**Matching the in-plane stress of Cd3HgSe2S2 (Pmm2) to a target through the biaxial strain in the (100) plane**

Using LAMMPS and Stillinger-Weber, we sought the biaxial strain in the (100) plane at which the in-plane stress of Cd3HgSe2S2 (Pmm2) comes to 1.6 GPa, with a tolerance of 0.2 GPa. We can run at -1.5, -0.75, +0.75 and +1.5 % and at no other setting.

At +0.75 %, the starting value is 0.9 GPa. The value so far is too low. Since more stretching needs more tensile stress, the next setting is +1.5 %, which gives 1.7 GPa. That is within tolerance, so no further run is needed. The search took two runs.